We seek the share of Hf replaced by W at which YZrHf2 (Pmm2) has a distance to the site's neighbours of 3.1850 Å, to within 0.0100 Å, and determine it with PBEsol calculations in the unnamed plane-wave code. For this question the available settings are 0, 6.25, 12.5 and 25 %, and the answer must be drawn from among them.

Starting at 6.25 %, we find 3.1632 Å. Too low, then. To learn which way the value moves, a second run is made at 0 %, yielding 3.2195 Å. Between the results for 0 % and 6.25 %, which are neighbours among the available settings, lies the target of 3.1850 Å. Neither result falls within the tolerance, so no setting satisfies the search. The nearer is 6.25 %, giving 3.1632 Å, and a straight line between the two results would reach the target at about 3.8 %.